# Search among crystals of three elements for a target elastic constant C12

This search looked among 13 crystals of three elements for one with an elastic constant C12 of 78.93 GPa, within 5.00 GPa, calculating one candidate after another with PBE in Quantum ESPRESSO 7.5.

Values of the volume per atom from earlier calculations are given below for all candidates.

```
candidate     structure  volume per atom (Å³)
KNbS3               R3m                24.218
Rb2WCl6           Fm-3m                29.455
Ta2OsW          Heusler                16.514
Al2BiAs           P-4m2                27.995
Sc2AlN3           P-3m1                10.485
AgAuSn           I4/mmm                20.833
HfNiGe     half-Heusler                16.852
MoSi3C4            P3m1                11.093
PtPb3S8            R-3m                26.243
Ge2PbSe3          P-3m1                25.012
MgSiO3              R3c                 8.645
Zn2TeSe            P3m1                26.496
AlIn3N4            P3m1                14.613
```

Earlier results for crystals of three elements showed that those with a larger volume per atom mostly had a lower elastic constant C12. This guided the choice of candidates.

The calculation for AlIn3N4, taken first, gave 95.58 GPa. Too high, so the search moved to a larger volume per atom, choosing HfNiGe at 16.852 Å³. It gave 91.93 GPa. By a straight line through the last two points, the target lay at a volume per atom of about 24.827 Å³. Among the remaining candidates Ge2PbSe3 was nearest (25.012 Å³) and gave 20.40 GPa. Since the value fell short of the target, AgAuSn, with its smaller volume per atom of 20.833 Å³, was taken next, giving 80.81 GPa. This crystal met the target within the tolerance, so the search ended here.